# Identifying a crystal with a prescribed band gap among crystals of space group R-3c

The goal was to identify which of 12 crystals of space group R-3c has a band gap of 1.216 eV to within 0.200 eV. For this purpose, the band gap was calculated with G0W0@PBE in VASP 6.6.1, one candidate after another. The crystal structures used in these calculations had been relaxed beforehand with PBE. The known values of the mean atomic mass for the candidates are collected in the following table.

```json
[
  {"candidate": "YAlO3", "mean atomic mass (u)": 32.78},
  {"candidate": "CdCO3", "mean atomic mass (u)": 34.48},
  {"candidate": "GaBO3", "mean atomic mass (u)": 25.71},
  {"candidate": "InBO3", "mean atomic mass (u)": 34.73},
  {"candidate": "LaAlO3", "mean atomic mass (u)": 42.78},
  {"candidate": "AlCl3", "mean atomic mass (u)": 33.33},
  {"candidate": "AlF3", "mean atomic mass (u)": 20.99},
  {"candidate": "LiBiO3", "mean atomic mass (u)": 52.78},
  {"candidate": "ZnCO3", "mean atomic mass (u)": 25.08},
  {"candidate": "LaGaO3", "mean atomic mass (u)": 51.33},
  {"candidate": "AlBO3", "mean atomic mass (u)": 17.16},
  {"candidate": "InF3", "mean atomic mass (u)": 42.95}
]
```

For crystals of space group R-3c, a higher mean atomic mass has mostly been found alongside a smaller band gap in earlier results, which informed the order in which candidates were examined.

The initial calculation, for AlF3, gives 12.160 eV. The value exceeds the target, and we therefore selected LiBiO3, whose mean atomic mass of 52.78 u is higher. Its calculation gives 1.214 eV. LiBiO3 meets the target with 1.214 eV, after two runs in total.